Using ABINIT with PBEsol, we search for the pressure at which the band gap of Na2Se (antifluorite) comes to 1.980 eV within 0.010 eV. We can run calculations at 0, 0.5, 1 and 2 GPa, and at no other settings.

At 0.5 GPa, the starting point, the result is 2.013 eV.

Since the result is too high and the direction is not yet known, a second run at 2 GPa is needed. It yields 2.147 eV.

A straight line through the last two runs reaches the target at about 0.13 GPa. The nearest available setting is 0 GPa, which gives 1.961 eV.

The search ends without a setting that meets the tolerance. The target of 1.980 eV lies between the results for 0 GPa and 0.5 GPa, two neighbouring settings, but neither is close enough. The nearer of the two is 0 GPa, with 1.961 eV, and a straight line between the two results reaches the target at about 0.18 GPa.